Which of 11 crystals that contain silicon has a mean nearest-neighbour distance of 2.64 Å, within 0.02 Å? The candidates were calculated one at a time with PET-OMAD-S in UPET 0.3.1 to answer this.

Known values of the mean atomic mass for all candidates are collected in the following table.

| candidate | structure | mean atomic mass (u) |
|---|---|---|
| ZrPtSi2 | Pmn2_1 | 86 |
| MgSiO3 | R-3 | 20 |
| Si5GeSb8 | Pm | 85 |
| Fe2Si5 | P4/mmm | 36 |
| ZrMoSi4 | Cmme | 50 |
| NbV4Si3 | I4/mcm | 48 |
| LaCo2SiGe | I4mm | 71 |
| CdSiCS | P3m1 | 46 |
| ZrHfTi2Si3Ge | Pm | 65 |
| TaWSi2Ge2 | F222 | 94 |
| Si9Pb | I-4 | 46 |

For crystals that contain silicon, previous results indicate that the mean nearest-neighbour distance is mostly larger when the mean atomic mass is higher, and the search made use of this. For ZrMoSi4, the first candidate, the calculated mean nearest-neighbour distance is 2.61 Å. As the result falls short of the target, ZrHfTi2Si3Ge, with a higher mean atomic mass of 65 u, is calculated next and gives 2.55 Å. That ZrHfTi2Si3Ge moves the result away from the target shows that the mean atomic mass is not the only factor at work, and the search carries on. Since the result lies below the target, the next candidate has a higher mean atomic mass. It is Si5GeSb8, at 85 u, and it gives 2.63 Å. This is the crystal that was sought, and the search ends here.